Sought: the biaxial strain in the (0001) plane at which Mg2AsI (P3m1) has a density of 3.36 g/cm³, within 0.01 g/cm³. Calculated with PBEsol in the unnamed code. Calculations can be run at -2.25, -1.5, -0.75 and 0 % only.

Starting at 0 % gives 3.33 g/cm³. The value so far is too low. Since stretching a crystal usually lowers its density, the next run uses -1.5 %, which gives 3.40 g/cm³.

Taking the last two runs as a straight line, the target falls at about -0.64 %. The closest setting available, -0.75 %, yields 3.36 g/cm³. The result is within the tolerance, and the search stops.

For reference, the complete sequence of runs is tabulated below.

```
strain (%)  density (g/cm³)
0                      3.33
-1.5                   3.40
-0.75                  3.36
```